**Searching crystals of space group P-3m1 for a target minimum direct gap**

We look for a crystal with a minimum direct gap of 0.70 eV, give or take 0.10 eV, among 11 crystals of space group P-3m1. The minimum direct gap is computed for one candidate after another, with PBEsol in ABINIT.

The table below lists the volume per atom for each candidate, taken from earlier calculations.

| candidate | volume per atom (Å³) |
|---|---|
| KLiNb2Se4 | 19.9 |
| CaMg2Sb2 | 27.8 |
| CaBe2P2 | 15.6 |
| Rb2PtC2 | 25.7 |
| Al2InN3 | 9.7 |
| ScGa2InO6 | 11.2 |
| YIn5N6 | 12.9 |
| SrZn2As2 | 21.8 |
| CaMg2N2 | 13.0 |
| Al2BN3 | 7.3 |
| MgPb2SeS2 | 23.8 |

Past results for crystals of space group P-3m1 point the way: a larger volume per atom has mostly come with a smaller minimum direct gap, and the choice follows from that.

Our first calculation is for KLiNb2Se4 and gives 1.33 eV. Being too high, this points towards a larger volume per atom. The candidate MgPb2SeS2, with a volume per atom of 23.8 Å³, gives 0.69 eV. This crystal meets the requirement, which finishes the search after two runs.